A volume per atom of 16.12 Å³, within 0.02 Å³, was sought for ZrNiGe2 (Pmn2_1) by varying the biaxial strain in the (001) plane. All runs were performed with PET-OMAD-S in UPET. The settings available for the runs are limited to 0, +0.5, +1 and +1.5 %.

A first run was made at 0 % and gave 15.79 Å³. The result up to this point was too low. This, together with the fact that stretching a crystal usually gives it more volume, led to +1 % being calculated next, and 16.00 Å³ was obtained. A linear estimate from the last two runs places the target near +1.57 %. The run was made at +1.5 %, the closest setting available, and gave 16.11 Å³. The value agrees with the target of 16.12 Å³ within the tolerance, and the search was therefore stopped after three runs.

All runs are summarized below in chronological order.

| strain (%) | volume per atom (Å³) |
|---|---|
| 0 | 15.79 |
| 1 | 16.00 |
| 1.5 | 16.11 |